Search for the biaxial strain in the (001) plane at which Mg3ZnO4 (Cmmm) reaches a set band gap

Using VASP with PBEsol, I determine at which biaxial strain in the (001) plane the band gap of Mg3ZnO4 (Cmmm) is 3.16 eV, to within 0.02 eV. The set of settings I can compute is fixed to -1.2, 0, +1.2 and +2.4 %, and no other setting can be checked.

Run 1 is at 0 %. It gives 3.32 eV.

Too high so far. Since a single point does not tell me the direction, I run at +1.2 % as well and obtain 3.16 eV.

This is close enough to 3.16 eV, so no further run is needed.